BN (single layer): share of B replaced by Al required for a given mean nearest-neighbour distance

Calculations with PET-OMat-S in UPET 0.3.1 are used to find the share of B replaced by Al at which the mean nearest-neighbour distance of BN (single layer) equals 1.438 Å to within 0.020 Å. No settings other than 0, 25, 50, 75 and 100 % can be run.

The first run, at 50 %, gives 1.539 Å. Above target. A run at 100 % is added to determine the direction and returns 1.804 Å. A straight line through the last two runs reaches the target at about 31 %. The nearest available setting, 25 %, gives 1.501 Å. The last two runs, joined by a straight line, point to roughly 9 %. Run at 0 %: 1.451 Å. The search ends here, since the result is close enough to the target. Total: four runs.

Below is the complete list of runs, in the order in which they were performed.

| share replaced (%) | mean nearest-neighbour distance (Å) |
|---|---|
| 50 | 1.539 |
| 100 | 1.804 |
| 25 | 1.501 |
| 0 | 1.451 |